### The pressure that gives KLiH2S2 (P-4m2) a chosen mean nearest-neighbour distance

The task is to find the pressure that brings the mean nearest-neighbour distance of KLiH2S2 (P-4m2) to 1.76 Å, within 0.01 Å. Each run uses PBEsol in VASP 6.6.1. Runs are possible at 0, 4, 8, 12 and 16 GPa only.

At 0 GPa, the first calculation gives 1.88 Å. The current value is too high. It is known that pressure usually brings the atoms closer together. This points the search to 8 GPa, and the run there gives 1.79 Å.

A linear estimate from the last two runs puts the target near 10.7 GPa. The run at 12 GPa, the closest setting available, gives 1.76 Å. With this result inside the tolerance, the search concludes after three runs.